**Finding the pressure that gives ZnTe (zinc blende) its wanted density**

Which pressure gives ZnTe (zinc blende) a density of 5.87 g/cm³, within 0.01 g/cm³, is the question here, and calculations with SevenNet-l3i5+D3(BJ) in SevenNet 0.13.0 settle it. Runs are available at 0, 0.5, 1, 1.5 and 2 GPa and at no other settings.

At 0 GPa, the first calculation yields 5.66 g/cm³. The current result is too low, and pressure raises the density. The next run therefore uses 1 GPa and yields 5.76 g/cm³. Drawing a straight line through the two latest results puts the target near 2.10 GPa. At 2 GPa, the closest setting on offer, the result is 5.87 g/cm³. This meets the target of 5.87 g/cm³ within the tolerance, so no further runs are needed.